Here the task is to tune the biaxial strain in the (010) plane until the volume per atom of ScNbPb2O6 (Pmm2) is 14.30 Å³, within 0.03 Å³. The runs are done with MACE-MPA-0 in MACE 0.3.16. You can only run the calculation at the following settings: -3, -2, -1 and 0 %.

Starting at 0 %, we obtain 14.49 Å³.

So far the value is too high. Since stretching a crystal usually gives it more volume, the next run uses -1 %, which gives 14.30 Å³.

This lies within the tolerance of the target, so no further runs are needed.